Adjusting the density of ZrGeO4 (I-4m2) by biaxial strain in the (110) plane

Calculations with SevenNet-0 in SevenNet 0.13.0 are carried out at several settings of biaxial strain in the (110) plane in order to determine where the density of ZrGeO4 (I-4m2) reaches 4.79 g/cm³, within 0.01 g/cm³. Calculations are available only at the following settings: -1.5, 0, +1.5 and +3 %.

The search begins at 0 %, where the result is 4.84 g/cm³. The present value is too high. As stretching a crystal usually lowers its density, the appropriate next setting is +3 %. The calculation at this setting gives 4.73 g/cm³. Fitting a straight line to the two most recent runs gives an estimate of about +1.4 %. The nearest setting that can be used is +1.5 %, where the result is 4.79 g/cm³. The result matches the target within the tolerance, and the workflow stops after three runs.